Problem: determine the pressure that gives ZrO2 (fluorite) a density of 6.111 g/cm³ ± 0.010 g/cm³. Method: MACE-MPA-0, as run in MACE. Calculations are available only at the following settings: 0, 3, 6, 9 and 12 GPa.

A first calculation at 0 GPa gives 5.964 g/cm³. The current value is too low, and pressure raises the density. Accordingly, 6 GPa is chosen next. It gives 6.112 g/cm³.

This meets the target of 6.111 g/cm³ within the tolerance. The search is complete. By interpolation, 6.111 g/cm³ itself corresponds to about 5.96 GPa.